Worked example: which of the crystals of space group I-42m that contain oxygen has the wanted mean nearest-neighbour distance

There are 13 candidates, all of them crystals of space group I-42m that contain oxygen. We want one with a mean nearest-neighbour distance of 2.22 Å, accurate to 0.01 Å. The calculations use PBEsol, run in the unnamed code.

For all candidates, the mean atomic mass is known in advance. The values are as follows.

| candidate | mean atomic mass (u) |
|---|---|
| LaLuY2O6 | 58.8 |
| SrZr2PbO6 | 57.3 |
| LuYAl2O6 | 41.4 |
| SrCaTa2O6 | 58.6 |
| LuScAl2O6 | 37.0 |
| Al4CN2O | 20.5 |
| ScAl2InO6 | 31.0 |
| SrLaTi2O6 | 41.8 |
| LaLuAl2O6 | 46.4 |
| CaZr2PbO6 | 52.6 |
| SrAl2SnO6 | 35.6 |
| AlCd2AgO4 | 53.0 |
| BaZr2PbO6 | 62.3 |

Earlier results give us a guide for crystals of space group I-42m that contain oxygen. The mean atomic mass and the mean nearest-neighbour distance mostly rise together in them. So a higher mean atomic mass points to a larger mean nearest-neighbour distance.

The search begins with SrZr2PbO6, which gives 2.19 Å. We are below the target. We therefore move to a higher mean atomic mass. The candidate LaLuY2O6 has 58.8 u and gives 2.22 Å. This lies within the tolerance. The search therefore stops at this crystal.